Target: a band gap of 3.03 eV, within 0.10 eV. Candidates: 9 crystals that contain copper. Method: DD-r2SCANH in VASP, one calculation at a time. Structures: relaxed first with r2SCAN, a separate method.

Known beforehand: the mean atomic mass of every candidate.

\begin{tabular}{lrr}
\hline
candidate & structure & mean atomic mass (u) \\
\hline
Y2ScCu3O6 & C2/m & 42.5 \\
Mg2AlCuTe4 & I-42m & 81.2 \\
AlCuSeS & I2\_12\_12\_1 & 50.4 \\
BaSrCu2S2F2 & P4mm & 56.8 \\
InCu2BTe4 & I-4 & 95.4 \\
Mg2AlCuS4 & I-42m & 33.4 \\
Mg2AlCuSe4 & I-42m & 56.9 \\
CuScO2 & P6\_3/mmc & 35.1 \\
CuSbS2 & Pnma & 62.4 \\
\hline
\end{tabular}

For crystals that contain copper, a higher mean atomic mass mostly goes with a smaller band gap. We use this to pick the next candidate.

For CuScO2, the first candidate, the calculation gives 4.10 eV. The last result is too high. So a crystal with a higher mean atomic mass is next: BaSrCu2S2F2, with 56.8 u. It gives 3.48 eV. The result is above the target. So the next pick is CuSbS2, with a higher mean atomic mass of 62.4 u. It gives 1.45 eV. The last two results define a straight line. It meets the target near a mean atomic mass of 58.0 u. Closest left: Mg2AlCuSe4, at 56.9 u, giving 3.09 eV. The tolerance is met, so this is the crystal we wanted.